Which of 11 crystals of four elements comes to a maximum zone-centre phonon frequency without LO shift of 752.86 cm⁻¹, give or take 20.00 cm⁻¹? To find out, SevenNet-l3i5 calculations in SevenNet 0.13.0 are run for one candidate at a time. Earlier calculations have already provided the mean nearest-neighbour distance of every candidate, summarised in the table that follows.

```
candidate    structure  mean nearest-neighbour distance (Å)
Sr2ScVO6          I4/m                                2.076
SrCaRu2O6        I-42m                                2.104
Pd3PtGe2Sn2         Pm                                2.616
ZrVWC2             R3m                                2.139
AlInCu2O4        P-3m1                                1.912
Zr2HfSiN2         Amm2                                2.246
Mg4Hg2TeSe5       P3m1                                2.652
SrHf2SnO6         Amm2                                2.122
InTlTeSe          Ima2                                2.936
KNb2BiO6        P4/mmm                                2.199
RbLiTa2O6       P4/mmm                                2.172
```

Within crystals of four elements, previous results suggest that a larger mean nearest-neighbour distance usually comes with a lower maximum zone-centre phonon frequency without LO shift, so the mean nearest-neighbour distance serves as a guide. The search opens with KNb2BiO6, for which the result is 640.94 cm⁻¹. That is too low, so a crystal with a smaller mean nearest-neighbour distance is chosen next: Sr2ScVO6, whose mean nearest-neighbour distance is 2.076 Å. It gives 759.25 cm⁻¹. This meets the target of 752.86 cm⁻¹ within the tolerance, so this crystal is the match, after two runs.